Using PySCF with B3LYP, a series of runs for S (P3_221) was made to locate the pressure that gives a band gap of 2.850 eV to within 0.040 eV. Before these calculations, the structures had been relaxed with PBE+D3(BJ). At 0, 1.5, 3 and 4.5 GPa, and at no other setting, runs could be performed.

A value of 3.211 eV is obtained in the first run, at 0 GPa. At the outermost setting the value already exceeded the target, which leaves settings on one side only. Of these, 1.5 GPa is run next, with a result of 2.829 eV. The result meets the target of 2.850 eV within the tolerance, which ends the search. Exactly 2.850 eV would correspond to about 1.42 GPa, as interpolation between the runs shows.